Aim: to find which of 10 crystals with the zinc-blende structure has a minimum direct gap of 3.93 eV, within 0.20 eV. The minimum direct gap is calculated with r2SCAN in the unnamed code, one candidate at a time.

Earlier calculations give the following values of volume per atom for the candidates.

\begin{tabular}{lr}
\hline
candidate & volume per atom (Å³) \\
\hline
BN & 5.88 \\
InSb & 35.22 \\
CsBr & 68.04 \\
GaP & 20.25 \\
SiC & 10.34 \\
AlSb & 29.46 \\
BeTe & 22.63 \\
CaO & 17.71 \\
GaSb & 28.84 \\
AlP & 20.56 \\
\hline
\end{tabular}

Earlier results for crystals with the zinc-blende structure show that those with a larger volume per atom mostly have a smaller minimum direct gap. This guides the choice of candidates. First to be calculated is InSb, with 0.00 eV. Too low. Moving to a smaller volume per atom, the search takes SiC, whose volume per atom is 10.34 Å³, and obtains 5.05 eV. The last two results, taken on a straight line, point to a volume per atom of about 15.86 Å³. The next candidate is therefore CaO (17.71 Å³), giving 4.38 eV. A straight line through the last two results puts the target at a volume per atom of about 22.66 Å³. Of the remaining candidates, BeTe (22.63 Å³) comes nearest, and it gives 4.04 eV. The crystal sought has thus been found, and the search is complete.